# Selecting a crystal by formation energy from among crystals that contain bismuth

The aim is to find, among 12 crystals that contain bismuth, one with a formation energy of -0.7719 eV/atom within 0.0900 eV/atom. Candidates are calculated one by one using PBE in VASP 6.6.1.

The table below gives the known mean atomic mass of every candidate.

```
candidate,mean atomic mass (u)
LaAl2BiO6 (R3),49.8
BiSbSe2O2 (Cmmm),86.8
AlTlBi2O6 (P4/mmm),74.5
Hg2BiBr (R3m),172.5
VSi2BiS2 (P4mm),63.4
Pt3Bi2 (P-3m1),200.6
Au3Bi2PS6 (P-3m1),102.7
TaPb2BiO6 (I4/m),90.0
InFeBi2O6 (R3),68.5
Ba6Bi2PN (P-6m2),128.7
Ca3NbBiO7 (I4mm),44.5
Ca8Bi3SbO2 (Amm2),78.7
```

Among crystals that contain bismuth, a higher mean atomic mass has mostly gone with a higher formation energy in earlier results. The search uses this to decide which candidate to try.

1. First, Ca8Bi3SbO2 is calculated, giving -1.5491 eV/atom.
2. The last result is short of the target, so the search moves to Ba6Bi2PN, which has a higher mean atomic mass (128.7 u). It returns -0.8027 eV/atom.

The result for Ba6Bi2PN, -0.8027 eV/atom, lies close enough to -0.7719 eV/atom, and the search ends after two runs.